# Biaxial strain in the (100) plane and the mean nearest-neighbour distance of Ge6SnPb (Pm)

MACE-MPA-0 calculations in MACE 0.3.16 locate the biaxial strain in the (100) plane that gives Ge6SnPb (Pm) a mean nearest-neighbour distance of 2.542 Å, within 0.001 Å. The setup permits calculations at -2, -1, 0, +1 and +2 % and at no other settings.

At 0 %, the first run yields 2.532 Å. The current result is too low, and stretching a crystal usually moves its atoms apart. The search therefore tries +1 % next and obtains 2.539 Å. That moves toward the target but falls short, so we continue to +2 % and get 2.546 Å. The available settings do not include one that hits the target. Settings +1 % and +2 % are adjacent and their results enclose 2.542 Å, but both miss the tolerance. Setting +1 % gives the closer value, 2.539 Å. A straight line through the two results crosses the target at about +1.4 %.